# Search over pressure for a chosen lattice parameter a of Si7Ge2Sn7 (P3m1)

I want the pressure at which Si7Ge2Sn7 (P3m1) has a lattice parameter a of 4.1227 Å, to within 0.0060 Å. The runs are GFN1-xTB calculations in tblite 0.8.0. The settings available to me are 0, 1, 2, 3 and 4 GPa, and no others.

First run at 0 GPa: 4.1922 Å. The last result is too high, and pressure usually shortens the lattice parameters. I therefore chose 2 GPa as the next setting. Result: 4.1239 Å. That is within the tolerance, so I stop here after two runs.